Suppose we want the refractive index of MgAl2O4 (R3m) to be 1.833, within 0.010. At which share of Al replaced by Ga does this happen? We find out through calculations with PBEsol, run in the unnamed plane-wave code. Only 0, 25, 50, 75 and 100 % are available as settings for the runs, and any answer must be chosen from among them.

The first run is made at 75 % and gives a value of 1.930. That lies above the target, and one run alone cannot tell us the direction. A second run at 100 % gives 1.978. If we draw a straight line through the two most recent results, it meets the target near 24 %. We therefore run at 25 %, the closest available setting, and get 1.828. The result lies within the tolerance, which means the search is finished. Reaching 1.833 took three runs.

All the runs from this walk-through are gathered in the next table, listed from first to last.

| share replaced (%) | long-wavelength refractive index |
|---|---|
| 75 | 1.930 |
| 100 | 1.978 |
| 25 | 1.828 |